# Adjusting the strain along [0001] under uniaxial stress to reach a target band gap in Mg2ZnO3 (P-3m1)

Our goal is a band gap of 4.676 eV for Mg2ZnO3 (P-3m1), within 0.010 eV, and the setting we can change is the strain along [0001] under uniaxial stress. We find it by running mBJ calculations in VASP. These calculations did not relax the structures themselves. The structures had already been relaxed with PBE. The settings available to us are limited to 0, +1, +2 and +3 %, so the search has to stay within these values.

We begin at 0 %. This first run gives 4.803 eV. A value that is too high at an extreme setting narrows the search a good deal: only the settings on one side are left. Following this, we move on to +1 %. The calculation gives 4.743 eV. A straight line through the last two runs reaches the target at about +2.1 %. The nearest setting available is +2 %, and it gives 4.678 eV. Because this is within the tolerance, the search is finished after three runs.